Finding the pressure that gives Zr2Hf3Ti2Si5 (C2) a target mean nearest-neighbour distance

The goal is the pressure that brings the mean nearest-neighbour distance of Zr2Hf3Ti2Si5 (C2) to 2.7090 Å, within 0.0020 Å. We calculate with PBEsol in VASP. Runs exist only at the following settings: 0, 1.5, 3, 4.5 and 6 GPa.

A first run at 6 GPa returns 2.6832 Å. So far the result is too low. Because pressure usually brings the atoms closer together, the next run uses 4.5 GPa and obtains 2.6911 Å.

Drawing a straight line through the last two results, we expect the target at about 1.1 GPa. The run at 1.5 GPa, the nearest option, yields 2.7079 Å. This meets the target. The answer is 1.5 GPa, which gives 2.7079 Å.